# Crystals that contain sulfur with a chosen mean nearest-neighbour distance

The aim is to find, among 13 crystals that contain sulfur, a crystal whose mean nearest-neighbour distance is 2.472 Å, to within 0.020 Å. Candidates are calculated one after the other using PBE+D3(BJ) in the unnamed plane-wave code.

To guide the choice, the mean atomic mass is known for all candidates:

| candidate | mean atomic mass (u) |
|---|---|
| ZrPtS4 (P-1) | 69.1 |
| SeS5 (C2) | 39.9 |
| Mo2Se3S (P3m1) | 76.8 |
| Au2SO4 (Fddd) | 70.0 |
| WMo3Se6S2 (Cm) | 84.1 |
| MoSeS (P6_3mc) | 69.0 |
| NbReMoS6 (Cm) | 63.0 |
| NbWSeS3 (Cm) | 75.3 |
| WMoTe2S2 (P-6m2) | 99.9 |
| Ta3VSeS7 (P3m1) | 74.8 |
| VMoS4 (Pmma) | 45.9 |
| ZrHf2Nb2S10 (Cm) | 63.6 |
| WTeS (R3m) | 114.5 |

Earlier results for crystals that contain sulfur show that those with a higher mean atomic mass mostly have a larger mean nearest-neighbour distance, which helps guide the choice.

1. Starting with MoSeS, the calculation gives 2.444 Å.
2. Since the result is below the target, a crystal with a higher mean atomic mass comes next. Au2SO4, at 70.0 u, gives 1.667 Å.
3. Au2SO4 breaks the rule of thumb, moving away from the target. So the mean atomic mass is only a rough guide, and the search goes on from here. To bring the value up, a crystal with a higher mean atomic mass is needed. WTeS, with a mean atomic mass of 114.5 u, gives 2.523 Å.
4. That is above the target. Next comes WMoTe2S2, with a lower mean atomic mass of 99.9 u, and it gives 2.567 Å.
5. This does not follow the rule of thumb: WMoTe2S2 moves away from the target. Other factors besides the mean atomic mass play a part, so more candidates are tried. Since the result is above the target, a crystal with a lower mean atomic mass comes next. WMo3Se6S2, at 84.1 u, gives 2.465 Å.

That is close enough to 2.472 Å, which makes this the crystal the search was after.